Screening crystals of four elements for a specified maximum zone-centre phonon frequency without LO shift

Candidates: 15 crystals of four elements. Target: a maximum zone-centre phonon frequency without LO shift of 898 cm⁻¹, within 30 cm⁻¹. Method rVV10, code unnamed, one candidate per run.

Known values of mean atomic mass for the candidates:

| candidate | structure | mean atomic mass (u) |
|---|---|---|
| Sb4Te4SeS | P2/m | 110.85 |
| MgZn2Hg3O6 | P3m1 | 71.07 |
| GePbTeC | R3m | 104.86 |
| ScInGe2S5 | P3m1 | 51.70 |
| BiSbTeSe2 | R3m | 123.26 |
| Bi5PTe3Se3 | P3m1 | 141.30 |
| AlGaSbAs | P3m1 | 73.35 |
| GePbI2Br2 | P2/m | 115.57 |
| AlBTeC | P3m1 | 44.35 |
| GeBi3SbSe7 | P3m1 | 114.51 |
| PbAs2Te2Se2 | R-3m | 110.03 |
| SnBiSbTe4 | R3m | 137.12 |
| Pt2TeSeS2 | P3m1 | 110.14 |
| TaPb2BiO6 | Pmm2 | 90.03 |
| PdPtTe4O10 | P-1 | 60.74 |

Trend from earlier results, limited to crystals of four elements: higher mean atomic mass, mostly lower maximum zone-centre phonon frequency without LO shift. Candidates are picked accordingly.

Starting with BiSbTeSe2 gives a maximum zone-centre phonon frequency without LO shift of 169 cm⁻¹.

To bring the value up, AlBTeC is taken next, with a lower mean atomic mass of 44.35 u. It gives 912 cm⁻¹.

The target value 898 cm⁻¹ is met by this crystal, and the search stops.